## The pressure at which ZnO (zinc blende) reaches a given mean nearest-neighbour distance

Using rigid-ion Morse in LAMMPS, we look for the pressure that gives ZnO (zinc blende) a mean nearest-neighbour distance of 1.957 Å, within 0.001 Å. We are restricted to the settings 0, 1.5, 3 and 6 GPa, since these are the only ones for which calculations can be run.

Starting at 0 GPa, we find 1.964 Å. The value so far is too high. Since pressure usually brings the atoms closer together, the next setting lies on the side that corrects this, and it is 1.5 GPa. It gives 1.957 Å. The target of 1.957 Å is thus met within the tolerance, and the search ends.